Which of 15 crystals that contain nitrogen comes to a density of 11.96 g/cm³, within 0.40 g/cm³? Calculations with r2SCAN in the unnamed code, made one candidate at a time, answer this. The search draws on the known mean atomic mass of each candidate, given in this table.

\begin{tabular}{lrr}
\hline
candidate & structure & mean atomic mass (u) \\
\hline
SiBPN4 & R3 & 18.0 \\
Zr2Ti2NbWN6 & P3m1 & 53.2 \\
Ta2NbN3 & P-62c & 82.8 \\
Ge2SnN4 & Pm & 45.7 \\
Ta2NbN3 & P-6m2 & 82.8 \\
Ta2NbRuN4 & Pmm2 & 76.5 \\
Ti4AlN3 & P6\_3/mmc & 32.6 \\
Zr3Mo3C2N4 & P-3m1 & 53.5 \\
YInAsN & P3m1 & 73.2 \\
Cr2AlN & P6\_3/mmc & 36.2 \\
Mg2Ni3N & R-3m & 39.8 \\
Li2Cu2NCl & Immm & 31.7 \\
TiTaN2 & Imm2 & 64.2 \\
AlSbAsN & P3m1 & 59.4 \\
AlIn3P2N2 & Ima2 & 57.7 \\
\hline
\end{tabular}

Among crystals that contain nitrogen, a higher mean atomic mass has mostly gone with a higher density in earlier results. This guided the choice of candidates. A first calculation for AlIn3P2N2 gave 5.06 g/cm³. As the result was below the target, the next candidate needed a higher mean atomic mass. Ta2NbN3 (P-62c), with 82.8 u, gave 12.06 g/cm³. That places the crystal within the tolerance, and the search among the candidates ended there.